Tuning the mean nearest-neighbour distance of TiSi (Cmmm) by strain along [001] under uniaxial stress

We look for the strain along [001] under uniaxial stress that brings the mean nearest-neighbour distance of TiSi (Cmmm) to 2.594 Å, within 0.001 Å, calculating each setting with LDA in SIESTA. The settings available for the runs are -2.4, -1.6, -0.8 and 0 %, and no others.

We start at 0 % and get 2.602 Å. Our value is too high, and stretching a crystal usually moves its atoms apart. The search therefore moves to -0.8 %, where we get 2.594 Å. That is within the tolerance, and the search ends after two runs.